### KIn9Co2 (P6/mmm): adjusting pressure to reach a chosen volume per atom

At which pressure does the volume per atom of KIn9Co2 (P6/mmm) come to 24.23 Å³, within 0.05 Å³? We answer this with PBE runs in VASP 6.6.1. The only settings we can calculate are 0, 0.5, 1 and 2 GPa.

First run at 0.5 GPa: 24.13 Å³. We know that pressure lowers the volume per atom. With the value too low, the next setting is 0 GPa, and it returns 24.37 Å³. The target of 24.23 Å³ lies between the results for 0 GPa and 0.5 GPa, which are neighbouring settings, but neither result falls within the tolerance. The closest is 0.5 GPa, with 24.13 Å³. A straight line between the two results reaches the target at about 0.29 GPa. The search ends without a match.